### Locating the biaxial strain in the (0001) plane at which Li3Fe3PdO8 (R-3m) attains a target mean nearest-neighbour distance

Using VASP at the PBEsol level, we search for the biaxial strain in the (0001) plane at which Li3Fe3PdO8 (R-3m) attains a mean nearest-neighbour distance of 2.0229 Å, to within 0.0010 Å. The settings considered here are limited to -0.8, 0, +0.8 and +1.6 %.

The search begins at 0 %, where the value is 2.0295 Å. The present value is too high. Because stretching a crystal usually moves its atoms apart, the appropriate next setting is −0.8 %, and this yields 2.0226 Å. The result agrees with 2.0229 Å to within the tolerance, so the search ends here, after two runs in total.